### Picking a candidate from crystals of three elements by mean nearest-neighbour distance

We are looking among 15 crystals of three elements for one with a mean nearest-neighbour distance of 2.719 Å, give or take 0.030 Å. Candidates are calculated one by one with MACE-MPA-0+D3(BJ) in MACE.

We already have the mean atomic mass for all candidates, as shown in the table.

```
candidate              mean atomic mass (u)
MgZn4S5 (R3m)                         44.61
Cd4HgSe5 (Cm)                        104.51
Ca4As2O (I4/mmm)                      46.59
HfBrN (R-3m)                          90.80
LaPtSb (half-Heusler)                151.92
In5As3P2 (R3m)                        86.08
ZnSnO2 (Pm)                           54.02
In4Te3S (Pm)                         109.27
GaInN2 (P3m1)                         53.14
NdIO (P4/nmm)                         95.71
CaZrO3 (Cmcm)                         35.86
ZrHfS4 (P-3m1)                        66.33
Si2GeN4 (Imma)                        26.40
HfTiO4 (P2_1/c)                       48.39
Mg2BrCl3 (P-1)                        39.14
```

The choice is guided by earlier results for crystals of three elements, where a higher mean atomic mass usually came with a larger mean nearest-neighbour distance.

Our first run is on In5As3P2, which gives 2.600 Å. Too low. Next is NdIO, whose mean atomic mass is higher at 95.71 u, and it gives 2.699 Å. So this is the one, and the search ends here.